# Finding a target elastic constant C13 among crystals that contain aluminium

We are looking for a crystal among 12 crystals that contain aluminium whose elastic constant C13 is 100 GPa, give or take 4 GPa. Each candidate is calculated separately with AM05 in SIESTA. From earlier calculations we already know the formation energy of every candidate. The values are collected here:

| candidate | formation energy (eV/atom) |
|---|---|
| AlGaSbAs (P3m1) | -0.23 |
| YAlN2 (R-3m) | -1.50 |
| ScAlN2 (P4/mmm) | -1.64 |
| AlGaIn2As4 (P-42m) | -0.30 |
| AlGaIn2Sb4 (P-42m) | -0.11 |
| AlNi (R-3m) | -0.42 |
| Al4AsP3 (P-4m2) | -0.50 |
| AlN (wurtzite) | -1.49 |
| ScAlN2 (R-3m) | -1.78 |
| AlInO3 (R3m) | -2.24 |
| ZnAl4Cu (I422) | -0.04 |
| YAlN2 (P4/mmm) | -1.24 |

Earlier results for crystals that contain aluminium show that those with a higher formation energy mostly have a lower elastic constant C13. We use this to guide the choice.

The first candidate is ScAlN2 (P4/mmm), and its elastic constant C13 comes out as 130 GPa.

That is too high, so we move to a crystal with a higher formation energy: YAlN2 (P4/mmm), at -1.24 eV/atom. It gives 99 GPa.

Its value is close enough to 100 GPa, which makes it the crystal we wanted. The search took two runs.